To identify a crystal with a formation energy of -2.54 eV/atom (tolerance 0.10 eV/atom) among 12 crystals that contain tungsten, candidates were calculated sequentially with PBE in the unnamed plane-wave code.

Values of mean nearest-neighbour distance for each candidate, from earlier calculations, are listed below.

```
candidate,structure,mean nearest-neighbour distance (Å)
HfWO5,Amm2,1.92
TaW3O8,P2/m,1.99
WMoS6,Cmmm,2.32
Ta3WMoC5,Imm2,2.21
NiPtW2,C2/m,2.68
WMo3N4,P2/m,2.18
TaWMoN3,R3,2.20
TiWO4,P-42_1m,1.97
Tl2WCl6,Fm-3m,2.64
WSn2,P6_222,2.92
ZrWSb2O2,Cm,2.24
CoNiW2,Pmmm,2.65
```

In earlier results for crystals that contain tungsten, mean nearest-neighbour distance and formation energy mostly increase together. Candidates are chosen accordingly.

For CoNiW2, the first candidate, the calculated formation energy is 0.04 eV/atom. Too high. Moving to a smaller mean nearest-neighbour distance, the next run is HfWO5 (mean nearest-neighbour distance 1.92 Å), with a result of -2.59 eV/atom. This is the required crystal. The search is complete after two runs.